Out of 14 films that contain indium, which one has a surface energy of 0.294 J/m² within 0.050 J/m²? Candidates are calculated one at a time with PET-OMat-S in UPET 0.3.1 to answer this. For each candidate, the mean nearest-neighbour distance is known from previous calculations and is shown below.

| candidate | crystal structure | film | mean nearest-neighbour distance (Å) |
|---|---|---|---|
| InAlN2(010) | Cm | 5.0 Å | 1.9178 |
| GaIn4P5(11-20) | R3m | 6.1 Å | 2.4980 |
| In2WO6(001) | P4_2/mnm | 4.8 Å | 1.9931 |
| InN(110) | zinc blende | 3.6 Å | 2.0739 |
| ScInO3(001) | C2/m | 19.9 Å | 2.0905 |
| Ga2InN3(100) | Cmc2_1 | 10.0 Å | 1.9547 |
| ZnInAgTe3(010) | Cm | 4.5 Å | 2.6634 |
| InSb(100) | I-4m2 | 14.9 Å | 3.0290 |
| GaIn5Pt3(100) | I-4m2 | 6.8 Å | 2.7153 |
| InP(10-10) | wurtzite | 3.6 Å | 2.5224 |
| In4As2PN(11-20) | R3m | 6.1 Å | 2.4418 |
| AlGaInAs3(11-20) | P3m1 | 4.1 Å | 2.4645 |
| MgIn3(100) | I4/mmm | 9.2 Å | 3.2346 |
| In5AsP4(11-20) | R3m | 6.4 Å | 2.5716 |

In earlier results for films that contain indium, those with a larger mean nearest-neighbour distance have mostly had a lower surface energy, and this guides the choice here.

First up is In5AsP4(11-20), with a result of 0.576 J/m². As the result lies above the target, the search continues with GaIn5Pt3(100), where the mean nearest-neighbour distance is larger at 2.7153 Å, and obtains 0.705 J/m². This is a step away from the target for GaIn5Pt3(100), which the rule of thumb did not predict, so the mean nearest-neighbour distance is not the whole story. The search continues with the remaining candidates. Being too high, this calls for a candidate with a mean nearest-neighbour distance that is larger. InSb(100), at 3.0290 Å, gives 0.273 J/m². The calculation for InSb(100) gives 0.273 J/m², which satisfies the target, and the search ends after three runs.